## WMoSe4 (P-3m1): choosing the biaxial strain in the (0001) plane to obtain a given minimum direct gap

At what biaxial strain in the (0001) plane does the minimum direct gap of WMoSe4 (P-3m1) come to 1.41 eV, within a tolerance of 0.02 eV? This is settled by calculations at the PBEsol level in GPAW 26.7.0. Before these calculations, the structures were relaxed using rev-vdW-DF2. Calculations are, however, available only at -1.5, 0, +1.5 and +3 %, so the answer must be drawn from these settings alone.

We begin at 0 %, which gives 1.26 eV. The value falls short of the target. Since one run alone does not reveal the direction of change, a further calculation is performed at −1.5 %, yielding 1.41 eV. As this is within the tolerance of the target, the search is complete, having required two runs in all.